Finding the pressure that gives ZnNiSn2 (P-3m1) the density we want

I searched for the pressure at which the density of ZnNiSn2 (P-3m1) is 8.09 g/cm³, give or take 0.03 g/cm³, using r2SCAN in VASP. Keep in mind that the calculations can only be done at 0, 2.5, 5 and 7.5 GPa.

The first run, at 0 GPa, gave 7.88 g/cm³. With the current value too low, and given that pressure raises the density, the sensible next step was 2.5 GPa. It produced 8.10 g/cm³. That meets the target: at 2.5 GPa, the value is 8.10 g/cm³. It took two runs. An interpolation between the runs places exactly 8.09 g/cm³ at about 2.39 GPa.